We ask at which thickness of a film with (101) faces the mean nearest-neighbour distance of ZrO2 (P4_2/nmc) reaches 2.1141 Å, within 0.0010 Å. We answer this with SevenNet-0+D3(BJ) calculations in SevenNet. Calculations are available only at 5.9, 8.8, 11.8 and 14.7 Å.

Our first run uses 11.8 Å and returns 2.0948 Å. The first value is too low. To learn which way to move, we run at 8.8 Å. This gives 2.0953 Å. The previous step helped but did not reach the target. We extend to 5.9 Å, which gives 2.1145 Å. This is within the tolerance, so no further run is needed.